This entry searches 10 crystals that contain yttrium for a maximum zone-centre phonon frequency without LO shift of 492.7 cm⁻¹, allowing a deviation of 20.0 cm⁻¹. Each candidate is calculated separately with MACE-MPA-0 in MACE 0.3.16. Previous calculations have established the mean nearest-neighbour distance of all candidates. The values are collected in the table that follows.

```
candidate         mean nearest-neighbour distance (Å)
CaYScO4 (I4mm)                                   2.07
YNbO4 (I-4m2)                                    2.04
LaYN2 (P4/mmm)                                   2.56
YGa2InN4 (I-4m2)                                 2.07
LuYHg6 (R-3m)                                    3.09
Y2GaInO6 (R3)                                    2.10
YSc2Al2N5 (R-3m)                                 2.18
YTaNbAlO8 (P2)                                   1.95
NaYBiI (P4/mmm)                                  3.17
YScBi2O6 (R3)                                    2.21
```

The selection is guided by a trend found earlier for crystals that contain yttrium: those with a larger mean nearest-neighbour distance tend to have a lower maximum zone-centre phonon frequency without LO shift.

The search begins with YTaNbAlO8. Its maximum zone-centre phonon frequency without LO shift is calculated to be 782.9 cm⁻¹. A larger mean nearest-neighbour distance is called for, as the last value was too high. For LaYN2, with a mean nearest-neighbour distance of 2.56 Å, the calculation gives 348.6 cm⁻¹. This is too low, so a crystal with a smaller mean nearest-neighbour distance is taken next: YScBi2O6, whose mean nearest-neighbour distance is 2.21 Å. It gives 545.9 cm⁻¹. The search is concluded with a negative result. According to the results so far and the rule applied, the mean nearest-neighbour distance of the sought crystal ought to lie in the interval from 2.21 Å to 2.56 Å. Every untried candidate lies outside it. The closest value recorded is 545.9 cm⁻¹, for YScBi2O6.